# The electron affinity of films that contain tellurium and the search for a given value

The question was which of 11 films that contain tellurium has an electron affinity of 3.614 eV, within 0.030 eV. The electron affinity had to be calculated with PBE in CP2K for one candidate at a time. As a starting point, here are the band gaps of the candidates from earlier calculations.

```
candidate           crystal structure                    film  band gap (eV)
ZnCd4Te5(100)                    Imm2                   6.9 Å           1.63
GeSnTeS(010)                       Cm                   4.2 Å           1.10
Sn4PbTe4Se(100)                  I4mm                   9.0 Å           0.57
Sb4Te3Se3(110)                   C2/m                   7.0 Å           0.82
AlAgTeSe(010)                      Cc                   8.8 Å           1.61
Pb5TeS4(11-20)                   R-3m                   8.6 Å           1.26
GaInTe2(11-20)                   R-3m                   8.6 Å           0.15
GeSnTeSe(11-20)                   R3m                   6.4 Å           0.54
CdHgTeSe(11-20)                     –  9 Å, Te at the surface           1.19
TlSbTe2(11-20)                   R-3m                   4.5 Å           1.20
ZnCd3Te2Se2(11-20)               P3m1                   4.4 Å           2.45
```

To choose the next candidate, I relied on earlier results for films that contain tellurium: those with a larger band gap mostly show a smaller electron affinity.

The first calculation, for CdHgTeSe(11-20), gave 4.116 eV. That is too high, so I took a crystal with a larger band gap next: ZnCd4Te5(100), with a band gap of 1.63 eV. It gave 3.634 eV. That result identifies the crystal I was looking for, and no further candidates were examined.